Runs with r2SCAN in the unnamed plane-wave code were carried out on AlN (wurtzite) to find the share of Al replaced by In that gives a lattice parameter a of 3.56 Å, within 0.02 Å. For this question, results can be obtained at 0, 25, 50, 75 and 100 % only.

A first run was made at 25 %, giving 3.21 Å.

This value is too low, and from a single run the direction of the correction cannot be told, so a second run was made at 50 %. It gave 3.33 Å.

A straight line through the last two runs reaches the target at about 98 %. The nearest available setting, 100 %, was run next and gave 3.55 Å.

The result lies within the tolerance of the target, and no further runs are made. In total, three runs were required.